The question is which of 10 crystals of space group Pm-3m has a Young's modulus of 40 GPa, within 10 GPa. The Young's modulus is calculated with PBE in the unnamed plane-wave code, one candidate at a time.

For each candidate, the mean nearest-neighbour distance is known from earlier calculations and appears in the following table.

| candidate | mean nearest-neighbour distance (Å) |
|---|---|
| Sc4CN3 | 2.2765 |
| MnSn3Te4 | 3.1405 |
| HfTa3C4 | 2.2566 |
| Al8Fe4Co3Ni | 2.4667 |
| GdB6 | 1.8363 |
| Sc3InC | 2.4651 |
| Na3TlTe3 | 3.1558 |
| Co3HgC | 2.0839 |
| CaNi3C | 2.1416 |
| Sn | 3.0887 |

Earlier results for crystals of space group Pm-3m show that those with a larger mean nearest-neighbour distance mostly have a lower Young's modulus, and this guides the choice of candidates. The search opens with CaNi3C, at 77 GPa. Since the result exceeds the target, the next choice is HfTa3C4, whose mean nearest-neighbour distance of 2.2566 Å is larger. It yields 537 GPa. The result for HfTa3C4 moved away from the target, against the rule of thumb, so the mean nearest-neighbour distance is not all that matters. The search continues. A value that is too high calls for a larger mean nearest-neighbour distance, so Na3TlTe3, whose mean nearest-neighbour distance is 3.1558 Å, is calculated next, giving 15 GPa. The last two results, taken along a straight line, suggest a mean nearest-neighbour distance of roughly 3.1127 Å. Among the candidates left, Sn with 3.0887 Å is the closest match and gives 35 GPa. This is the crystal that matches 40 GPa, found after four runs.